Calculations with PBE, run in VASP, were used to find the biaxial strain in the (10-10) plane that brings the minimum direct gap of ScAl2InN4 (P3m1) to 1.37 eV, allowing a deviation of 0.01 eV. Calculations for this entry are available only at -1, 0, +1 and +2 %.

At 0 %, the starting point, the calculation yields 1.60 eV. This is too high, and since a single run does not show which way to go, a second one is made at +2 %, giving 1.37 eV. The value is close enough to the target of 1.37 eV, which ends the search after two runs.